Calculations in SIESTA 5.4.2 with vdW-DF-cx are used here. They should find the biaxial strain in the (001) plane at which Mg2SiSnN4 (I-4) reaches an effective hole mass of 1.18 mₑ, within 0.01 mₑ. Before these calculations, the crystal structures had been relaxed with another method, PBEsol. Each run must use one of the listed settings. These are -3, -2, -1 and 0 %.

At 0 %, the first run gives 1.06 mₑ. Because the first run sat at the end of the range and came out too low, only one side can be searched. -1 % is tried next. It yields 1.12 mₑ.

A straight line through the last two runs reaches the target near -2.0 %. The closest available setting is -2 %. It gives 1.18 mₑ. Target reached: -2 % gives 1.18 mₑ. The search needed three runs.